### Finding a crystal with a given energy above the bulk among sheets that contain oxygen

Goal: among 8 sheets that contain oxygen, find one whose energy above the bulk is 0.34 J/m² within 0.01 J/m². Method: vdW-DF-C09 calculations in SIESTA, one candidate after another. The following table gives the mean nearest-neighbour distance of the candidates, taken from earlier calculations.

| candidate | form | mean nearest-neighbour distance (Å) |
|---|---|---|
| MoSnO5 | 2 layers | 1.89 |
| MgPb3O4 | single layer | 2.14 |
| SnO | single layer | 2.26 |
| PtO2 | 2 layers | 2.04 |
| YIO | 2 layers | 2.60 |
| MgSn3O4 | single layer | 2.10 |
| ZnMoO4 | single layer | 1.85 |
| PbO | single layer | 2.35 |

Among sheets that contain oxygen, a larger mean nearest-neighbour distance mostly goes with a lower energy above the bulk, as earlier results show. We use this to choose among the candidates.

First, SnO is calculated. The result is an energy above the bulk of 0.62 J/m². The result is above the target. The next choice is a crystal with a larger mean nearest-neighbour distance: YIO, at 2.60 Å. It gives 0.34 J/m². The value is within the tolerance. This crystal is therefore the one sought, and the search ends after two runs.